Calculations with G0W0@PBE in VASP 6.6.1 are made for one candidate after another, to find which of 14 crystals that contain phosphorus has a band gap of 0.886 eV within 0.200 eV. Structural relaxation had been carried out earlier with PBEsol, not with the method of these calculations.

The mean atomic mass is already known for each candidate and is listed below.

```json
[
  {"candidate": "Ga5AsP4 (I-4)", "mean atomic mass (u)": 54.74},
  {"candidate": "LiPN2 (I-42d)", "mean atomic mass (u)": 16.48},
  {"candidate": "Al2B2PN3 (Pm)", "mean atomic mass (u)": 18.57},
  {"candidate": "Al3P2N (I-4m2)", "mean atomic mass (u)": 26.15},
  {"candidate": "AlIn3P4 (Cm)", "mean atomic mass (u)": 61.92},
  {"candidate": "In4AsP3 (Amm2)", "mean atomic mass (u)": 78.39},
  {"candidate": "Al2Ga2As3P (Amm2)", "mean atomic mass (u)": 56.14},
  {"candidate": "B3P2N (Cmc2_1)", "mean atomic mass (u)": 18.06},
  {"candidate": "Ga3InP4 (R3m)", "mean atomic mass (u)": 55.99},
  {"candidate": "VIn2PO8 (Amm2)", "mean atomic mass (u)": 36.63},
  {"candidate": "LiZnPO4 (I-4)", "mean atomic mass (u)": 23.90},
  {"candidate": "Ga4SbAs2P (Pmm2)", "mean atomic mass (u)": 72.68},
  {"candidate": "Li9PN2 (R-3m)", "mean atomic mass (u)": 10.12},
  {"candidate": "AlGa3AsP3 (P3m1)", "mean atomic mass (u)": 50.50}
]
```

Within crystals that contain phosphorus, earlier data show that crystals with a higher mean atomic mass mostly have a smaller band gap. This is used to direct the search.

The first candidate is Ga3InP4, whose band gap comes out as 1.913 eV.

Since the result is too high, Ga4SbAs2P is chosen next for its higher mean atomic mass of 72.68 u. The result is 0.994 eV.

This crystal fulfils the requirement. No further candidates are examined.